# Screening crystals of space group C2/m for their volume per atom

Which of 11 crystals of space group C2/m has a volume per atom of 26.11 Å³, within 0.90 Å³? To find out, the volume per atom is calculated with rev-vdW-DF2 in VASP 6.6.1 for one candidate at a time. The table below gives the mean atomic mass of each candidate, which is known beforehand.

```
candidate  mean atomic mass (u)
B3AsN2                    22.56
Co2OF2                    34.37
NiSbS3                    55.33
MnSbSe3                   82.72
Sc4Te3Se3                 79.95
MnI2                     102.91
MnBiSe3                  100.17
FePTe3                    93.92
SiSeI2                    90.21
MnAsSe3                   73.35
Al2O3                     20.39
```

For crystals of space group C2/m, earlier results indicate that the volume per atom is mostly larger where the mean atomic mass is higher. The choice of candidates follows this trend.

Our first calculation is for Sc4Te3Se3, and the result is 27.09 Å³. This is too high, so the next candidate should have a lower mean atomic mass. We take NiSbS3, with a mean atomic mass of 55.33 u, and obtain 19.26 Å³. A linear estimate based on the last two points places the target at a mean atomic mass of roughly 76.87 u. We therefore calculate MnAsSe3, whose mean atomic mass of 73.35 u is closest, and obtain 22.46 Å³. The search ends here without a match. Taken together, the results so far and the rule that guided the search place the wanted crystal at a mean atomic mass between 73.35 u and 79.95 u. However, none of the candidates still untried falls in that interval. The nearest result came from Sc4Te3Se3, with 27.09 Å³.